Among 8 films with (110) faces, which one has an electron affinity of 4.4 eV, within 0.1 eV? We calculate the electron affinity one candidate at a time with PBE in VASP. Before any of this, the structures had been relaxed with a different method, PBEsol. Here is the band gap for each candidate, taken from earlier calculations:

| candidate | crystal structure | film | band gap (eV) |
|---|---|---|---|
| AlSb(110) | zinc blende | 10.9 Å | 0.482 |
| ZrO2(110) | I4_1/amd | 7.1 Å | 3.268 |
| Sn(110) | diamond | 9.2 Å, H-capped | 0.607 |
| BaSrTe2(110) | – | 9 Å, Ba at the surface | 1.530 |
| LiAlF4(110) | – | 9 Å, F at the surface | 6.689 |
| InSb(110) | zinc blende | 6.9 Å | 0.153 |
| ScPO4(110) | I4_1/amd | 9.3 Å | 4.280 |
| Lu2Si2O7(110) | C2/m | 15.8 Å | 4.239 |

For films with (110) faces, earlier results show that the band gap and the electron affinity mostly move in opposite directions, with a larger band gap going along with a smaller electron affinity, and that guides the search. The first calculation is for Sn(110), and the result is 3.9 eV. The value is too low. The next choice is therefore InSb(110), which has a smaller band gap of 0.153 eV, and its result is 4.4 eV. With that result, close to 4.4 eV, this crystal is the one the search was looking for.